At which isotropic strain does the volume per atom of P (black phosphorus) reach 20.35 Å³ within 0.02 Å³? Determined by calculations with r2SCAN+rVV10 in the unnamed code. Of all settings, only -2.29, -2.06, -1.65, -0.32, 0, +1.01 and +1.08 % can be used for runs.

Run 1 at +1.01 %: 20.31 Å³.

+1.08 % comes next, because the value is too low and a stretched lattice has more volume per atom. It yields 20.36 Å³.

The search is complete after two runs, as this result lies within tolerance.

The setting for exactly 20.35 Å³, interpolated between runs, is about +1.0660 %.